We look for a crystal with a maximum zone-centre phonon frequency without LO shift of 772.61 cm⁻¹, within 20.00 cm⁻¹, among 13 crystals that contain yttrium. Each candidate is calculated separately with PET-OMat-S, using UPET. Earlier calculations provide the volume per atom for every candidate. These values are collected in the following table.

| candidate | structure | volume per atom (Å³) |
|---|---|---|
| YGaN2 | Pmc2_1 | 14.755 |
| YInN2 | P4/mmm | 14.033 |
| Y2CoAg | P4/mmm | 21.450 |
| Y3Sc2AlN6 | P3m1 | 12.595 |
| YScSi | I4/mmm | 22.818 |
| YInBN3 | I4mm | 13.166 |
| CsYZr2O6 | P4/mmm | 14.435 |
| RbYV2O6 | P4/mmm | 11.853 |
| YMnC | P4/nmm | 15.009 |
| YGaN2 | P3m1 | 15.159 |
| Y2CoAgBi2 | R3m | 24.793 |
| Y3Pt4 | R-3 | 20.770 |
| CsYCr2O6 | P4/mmm | 12.060 |

In earlier results for crystals that contain yttrium, candidates with a larger volume per atom have mostly had a lower maximum zone-centre phonon frequency without LO shift. This is used here to narrow the choice.

The first candidate is Y3Sc2AlN6, and its maximum zone-centre phonon frequency without LO shift comes out as 611.58 cm⁻¹. The value is below the target. The next candidate therefore has a smaller volume per atom: RbYV2O6, at 11.853 Å³, gives 780.32 cm⁻¹. Its result matches the target of 772.61 cm⁻¹ within the tolerance, so the search stops after two runs with this crystal.